### Searching crystals of space group P3m1 for a given density

To find a crystal with a density of 4.308 g/cm³, within 0.100 g/cm³, candidates from a set of 16 crystals of space group P3m1 are calculated one by one. The calculations use r2SCAN+rVV10 in VASP 6.6.1.

The following table shows the mean atomic mass of all candidates, known in advance.

```
candidate,mean atomic mass (u)
WSnTe4,135
V4Te7Se,98
ZrWSe2S2,83
AlIn2Sb2As,96
HfTiS4,59
SiGe2,58
GaGe2SbTe5,108
Al3SbAsP,51
Al3SbAs2,59
GaB3As2N2,35
AlBBiAs,80
GaIn7TeSe7,97
AlIn3Sb4,107
GeBi2Sb2Te7,136
Sn3SeS5,66
InGe2SbSe5,86
```

Within crystals of space group P3m1, previous results show a link between the two properties: a higher mean atomic mass mostly means a higher density. The next candidate is chosen with this in mind. The first candidate is AlIn3Sb4, and its density comes out as 5.347 g/cm³. Too high, so the next choice is ZrWSe2S2, whose mean atomic mass is lower (83 u). The result is 6.284 g/cm³. Contrary to the rule of thumb, ZrWSe2S2 moved the result away from the target. The mean atomic mass alone does not decide the outcome, and the search goes on. To bring the result down, the search picks a crystal with a lower mean atomic mass: GaB3As2N2 (35 u). It gives 4.338 g/cm³. The search stops here, since this crystal is the one that was looked for.